The search covers 12 films that contain indium. Target: a surface energy of 1.251 J/m², tolerance 0.060 J/m². Each candidate is calculated separately with PET-OMAD-S+D3(BJ) in UPET.

Mean nearest-neighbour distance for each candidate, from earlier calculations:

| candidate | crystal structure | film | mean nearest-neighbour distance (Å) |
|---|---|---|---|
| In5SbAs4(11-20) | R3m | 6.6 Å | 2.6364 |
| AlGaInP3(11-20) | P3m1 | 8.0 Å | 2.3542 |
| InAlN2(010) | Pna2_1 | 10.0 Å | 1.9135 |
| Al2InSb3(11-20) | P3m1 | 8.8 Å | 2.6672 |
| GaIn2AsP2(100) | Imm2 | 8.2 Å | 2.4456 |
| ScInN2(110) | P4/mmm | 4.5 Å | 2.1751 |
| Ga3InN4(010) | Cm | 6.5 Å | 1.9064 |
| GaInN2(11-20) | R-3m | 9.5 Å | 2.0575 |
| Sc5InN6(100) | C2/m | 6.8 Å | 2.2015 |
| AlInP2(100) | Pmn2_1 | 8.0 Å | 2.3731 |
| AlIn2SbAs2(100) | Imm2 | 8.7 Å | 2.5627 |
| YSc2In2N5(010) | Imm2 | 4.7 Å | 2.2073 |

Among films that contain indium, mean nearest-neighbour distance and surface energy mostly move in opposite directions in earlier results: a larger mean nearest-neighbour distance goes with a lower surface energy. The search uses this. Sc5InN6(100) is calculated first. Its surface energy is 1.975 J/m². The result is above the target, so the next candidate has a larger mean nearest-neighbour distance: AlIn2SbAs2(100), at 2.5627 Å. It gives 0.759 J/m². From a straight line through the two latest results, the target corresponds to a mean nearest-neighbour distance of about 2.4166 Å. The next candidate is GaIn2AsP2(100), at 2.4456 Å, with a result of 0.910 J/m². Since the value falls short of the target, AlGaInP3(11-20) is chosen next for its smaller mean nearest-neighbour distance of 2.3542 Å. Result: 1.080 J/m². By a linear estimate from the last two results, the target lies at a mean nearest-neighbour distance near 2.2623 Å. YSc2In2N5(010), at 2.2073 Å, is the closest remaining candidate and gives 1.471 J/m². After five runs, the search ends with no crystal found. On the evidence and the guiding rule, the required mean nearest-neighbour distance lies between 2.2073 Å and 2.3542 Å, and no remaining candidate has a mean nearest-neighbour distance in that range. The nearest value obtained was that of AlGaInP3(11-20), 1.080 J/m².